For HfO2 (P4_2/nmc), the biaxial strain in the (001) plane is adjusted until the band gap comes to 4.424 eV, within 0.010 eV. The band gap is calculated with LDA in GPAW. The structures used here come from an earlier relaxation with PBEsol. Runs are available only at 0, +0.5, +1 and +1.5 %.

The first run, at +1 %, gives 4.249 eV. This is too low. One run does not show which way to go, so a second run is made at +0.5 %. It gives 4.360 eV. A straight line through the last two runs reaches the target at about +0.21 %. The nearest available setting is 0 %. It gives 4.430 eV. The search finished after three runs. The last result is within the tolerance.